## The pressure at which TiMo4 (R-3m) reaches a target lattice parameter a

We look for the pressure at which the lattice parameter a of TiMo4 (R-3m) reaches 2.958 Å within 0.002 Å, and answer this with PBEsol calculations in VASP 6.6.1. Calculations are possible at 0, 2, 4 and 6 GPa and at no intermediate or further settings.

The first run, at 0 GPa, gives 2.972 Å.

The value so far is too high. Since pressure usually shortens the lattice parameters, the next run moves to 2 GPa, which gives 2.962 Å.

The result approaches the target but does not reach it. A run further on, at 4 GPa, gives 2.952 Å.

No available setting meets the target. The neighbours 2 GPa and 4 GPa bracket 2.958 Å, yet both miss it by more than the tolerance. 2 GPa comes closest, at 2.962 Å, and linear interpolation places the target near 2.8 GPa.